For Li2Zn2AsP (R3m), the aim is a minimum direct gap of 0.92 eV, within 0.02 eV. The biaxial strain in the (0001) plane is varied, and each setting is calculated with PBE in GPAW. Runs can be carried out at 0, +1.2, +2.4 and +3.6 %, and at no other setting.

A first run at +2.4 % gives 0.73 eV.

The result lies below the target. A single run gives no direction, so the next run is at 0 %. This yields 0.92 eV. This meets the target of 0.92 eV within the tolerance. Two runs were needed in total.